# ZrHf3O8 (Cmmm): dependence of the lattice parameter c on pressure

Target: a lattice parameter c of 3.5467 Å (tolerance 0.0030 Å) for ZrHf3O8 (Cmmm), adjusted through the pressure. Method: r2SCAN, VASP 6.6.1. Within this data set, the setting takes the values 0, 5, 10 and 15 GPa only.

Starting at 0 GPa, the calculation gives 3.5696 Å. The result is too high. The side of the next step is fixed by the fact that pressure usually shortens the lattice parameters, and the run at 5 GPa gave 3.5486 Å. This meets the target within the tolerance, so the search terminates.